The biaxial strain in the (001) plane at which the volume per atom of HfTa2Nb2N5 (I4mm) reaches 11.28 Å³, within 0.02 Å³, was determined by calculations with PBE in the unnamed code. No runs can be made at settings other than -0.75, 0, +0.75 and +1.5 %.

A first run was made at 0 % and gave 11.04 Å³. Because the result so far was too low and stretching a crystal usually gives it more volume, +1.5 % was chosen next. It gave 11.28 Å³. This lies within the tolerance, and the search was stopped after two runs.